Task: find which of 11 crystals of the CsCl type has a density of states near the Fermi level of 0.562 states/eV per atom within 0.060 states/eV per atom, calculating the density of states near the Fermi level with LDA in SIESTA 5.4.2 for one candidate at a time. The geometries come from an earlier relaxation with PBE.

Each candidate's mean atomic mass is known beforehand and given below.

| candidate | mean atomic mass (u) |
|---|---|
| AlRh | 65 |
| InNi | 87 |
| AlCo | 43 |
| AlNi | 43 |
| CoMo | 77 |
| GaRu | 85 |
| NaIn | 69 |
| NiPd | 83 |
| GaNi | 64 |
| GaCo | 64 |
| ZnCu | 64 |

Earlier results for crystals of the CsCl type show that those with a higher mean atomic mass mostly have a higher density of states near the Fermi level. This guides the choice.

The first candidate is ZnCu, with a density of states near the Fermi level of 0.248 states/eV per atom. The result is too low. NaIn, with the higher mean atomic mass of 69 u, follows and gives 0.522 states/eV per atom. This is the crystal sought. The search took two runs.